The task is to find the biaxial strain in the (0001) plane at which WMoSe3S (P3m1) has an effective hole mass of 1.348 mₑ, within 0.030 mₑ. I use PBE+D3(BJ) in VASP for the calculations. For this exercise, runs are possible at -3, -1.5, 0 and +1.5 % only.

I start at -1.5 % and get 1.065 mₑ. This is too low, and one run does not tell me which way to go. So I make a second run at +1.5 %, which gives 0.766 mₑ. A straight line through the last two runs reaches the target at about -4.3 %. The nearest setting available is -3 %, and it gives 1.342 mₑ. Close enough: the search finishes here, after three runs in total.